We determine the biaxial strain in the (001) plane at which the density of ScGaInN3 (Imm2) reaches 5.46 g/cm³ within 0.01 g/cm³, using PBEsol calculations in Quantum ESPRESSO 7.5. Calculations are available only at the following settings: -2.4, -1.2, 0, +1.2 and +2.4 %.

At 0 %, the initial calculation yields 5.53 g/cm³. The result so far is too high. Given that stretching a crystal usually lowers its density, +1.2 % is chosen next and yields 5.49 g/cm³. A linear fit to the two most recent results places the target near +2.1 %. At +2.4 %, the nearest setting available, the result is 5.46 g/cm³. This meets the target of 5.46 g/cm³ within tolerance, and the search stops.